# Exercise: setting the density of Ba2TiSnO6 (Amm2) by changing the strain along [001] under uniaxial stress

Using PBEsol in VASP, we search for the strain along [001] under uniaxial stress at which the density of Ba2TiSnO6 (Amm2) equals 6.473 g/cm³ within 0.005 g/cm³. The available runs cover 0, +0.8, +1.6 and +2.4 %, and no other settings.

The calculation at 0 % comes out at 6.574 g/cm³. So far the value is too high. Since stretching a crystal usually lowers its density, the next run uses +1.6 %, which gives 6.507 g/cm³. Fitting a straight line through the last two runs gives about +2.41 % for the target. The next run is therefore at +2.4 %, the nearest available setting, and gives 6.472 g/cm³. That meets the target of 6.473 g/cm³ within the tolerance, and the search ends.